## Finding the pressure at which CsW2N6 (Fd-3m) reaches a wanted change in volume per atom

We look for the pressure at which CsW2N6 (Fd-3m) has a change in volume per atom of -6.126 % (to within 0.600 %), using PET-MAD-S 1.6 in UPET. Runs can be performed at 2.5, 5, 7.5 and 10 GPa, but not at any intermediate setting.

The first calculation, at 10 GPa, yields -13.973 %. The first run used an end setting of the range and gave a value that is too low, so only settings on one side remain. We therefore continue with 7.5 GPa, which gives -10.489 %.

The last two runs suggest, on a straight line, a setting of about 4.4 GPa. We use 5 GPa and get -6.120 %. This lies within the tolerance, which completes the search.